**Dependence of the strain normal to the plane of Ge4SnTe2Se3 (I4mm) on biaxial strain in the (110) plane**

The question is which biaxial strain in the (110) plane gives Ge4SnTe2Se3 (I4mm) a strain normal to the plane of -0.15 %, allowing 0.01 %. It is settled by PBEsol calculations in VASP 6.6.1. The data cover the settings -2, -1, +1 and +2 % and no others.

Starting at -2 % yields 0.09 %. The value so far is too high. Since a crystal that is stretched in a plane usually gets thinner across it, the next setting is -1 %, on the side this points to. It gives 0.05 %. Moving further in the same direction, to +1 %, gives -0.06 %. On a straight line through the previous two results the target falls at about +2.6 %. Running at +2 %, the nearest setting, gives -0.15 %. With that, the result lies within the tolerance, and the search stops after four runs.

For reference, the runs appear here in the order in which they were made.

| strain (%) | normal strain (%) |
|---|---|
| -2 | 0.09 |
| -1 | 0.05 |
| 1 | -0.06 |
| 2 | -0.15 |